We require the number of layers that brings the band gap of BN (R3m) to 4.29 eV (tolerance 0.04 eV). Runs were made with VASP at the LDA level. For this study, calculations are possible at 1, 2, 3 and 4 layers and at no other setting.

Starting at 1 layer, the value obtained is 4.60 eV. Because the first setting was at the edge of the range and its value was too high, the remaining settings all lie in one direction. 2 layers follows and returns 4.32 eV. That is close enough to the target, and the search stops at this point.